The biaxial strain in the (001) plane at which the minimum direct gap of ZnCu2SiTe4 (I-42m) reaches 0.339 eV, within 0.007 eV, was sought by calculations at the OFR2 level with VASP 6.6.1. All structures had been relaxed previously, using HSE06. The accessible settings are restricted to 0, +0.8, +1.6 and +2.4 %, and no runs are possible at any other value.

The first run, at 0 %, gave 0.406 eV. A value above the target was obtained in the first run, which used a setting at one end of the range. The search is therefore continued on the one remaining side, with +0.8 %. The result is 0.361 eV. As the last step fell short in the correct direction, the next run was performed at +1.6 %. It gave 0.327 eV. Between +0.8 % and +1.6 %, which are neighbours among the available settings, the target of 0.339 eV is passed, but neither of their results falls within the tolerance. The result closest to the target is that of +1.6 %, with 0.327 eV. By a straight line between the two results, the target would be reached at about +1.32 %.